Calculations with PBEsol in Quantum ESPRESSO 7.5 were made to find at which strain along [100] under uniaxial stress the minimum optical phonon frequency of Al2GaN3 (I4/mmm) would come to 195.7 cm⁻¹, with a tolerance of 0.6 cm⁻¹. No settings other than 0, +1, +2 and +3 % could be used for the runs.

Starting at 0 %, the calculation gave 203.0 cm⁻¹.

The first run used the extreme setting at one end of the available range, and its value was already too high. Only settings on one side of it could therefore bring the value down, and the next run used +2 %, which gave 195.4 cm⁻¹.

This result met the target of 195.7 cm⁻¹ within the tolerance, which ended the search after two runs.